# Finding the strain along [001] under uniaxial stress at which LaN (rock salt) reaches a target density

Question: what strain along [001] under uniaxial stress gives LaN (rock salt) a density of 7.07 g/cm³, within 0.01 g/cm³? The runs below use PBEsol as implemented in VASP 6.6.1. Available settings: -2.4, -1.2, 0, +1.2 and +2.4 %. Calculations at other settings are not possible.

My first run is at 0 %. It gives 7.03 g/cm³. My current result is too low, and stretching a crystal usually lowers its density. I therefore chose -2.4 % and obtained 7.10 g/cm³.

The linear estimate from the last two runs is about -1.4 %. I run the closest setting, -1.2 %, and get 7.06 g/cm³. The value is close enough to 7.07 g/cm³, so I end the search after three runs.

Table of runs, in order of execution:

```
strain (%),density (g/cm³)
0,7.03
-2.4,7.10
-1.2,7.06
```